Looking through point defects in crystals that contain arsenic for a crystal with a given change in volume per atom

This search asks which of 13 point defects in crystals that contain arsenic reaches a change in volume per atom of 1.47 %, within 0.20 %. The change in volume per atom is computed for a single candidate at each step, with MACE-MPA-0+D3(BJ) in MACE. Earlier work has given us the distance to the site's neighbours for all candidates, shown in the following table.

```
candidate,crystal structure,defect,mean distance to neighbours (Å)
Ga4SbAsP2,P3m1,"Se-doped, cell of 32 atoms",2.560
Al2Ga3As5,R3m,"Fe-doped, cell of 30 atoms",2.374
Ga3AlAs4,Pm,"Si-doped, cell of 32 atoms",2.394
Al3Ga3Sb4As2,Cm,"Si-doped, cell of 24 atoms",2.407
Al7As6P,Imm2,"Cd-doped, cell of 28 atoms",2.598
Al7As5P2,R3m,"Mg-doped, cell of 56 atoms",2.551
Al3SbAs2,P3m1,"Si-doped, cell of 24 atoms",2.414
Al2AsP,Cm,16.7% Sn,2.609
Al4GaSb2As3,Imm2,"In-doped, cell of 30 atoms",2.670
Ga4Sb2AsP,Pm,"Si-doped, cell of 32 atoms",2.387
Al5InAs6,Cm,10% Zn,2.471
LiInAsCl,R3m,"I-doped, cell of 28 atoms",2.818
CdGeAs2,I-42d,"In-doped, cell of 32 atoms",2.610
```

Earlier results give us a hint for point defects in crystals that contain arsenic. Those whose distance to the site's neighbours is larger mostly have a change in volume per atom that is larger, so we pick candidates with that in mind. Our first calculation is for Si-doped Al3Ga3Sb4As2, and it gives a change in volume per atom of -2.13 %. The value falls short, so we look for a larger distance to the site's neighbours. In-doped Al4GaSb2As3 has 2.670 Å and gives 1.47 %. This is close enough, so the search ends with this crystal after two runs.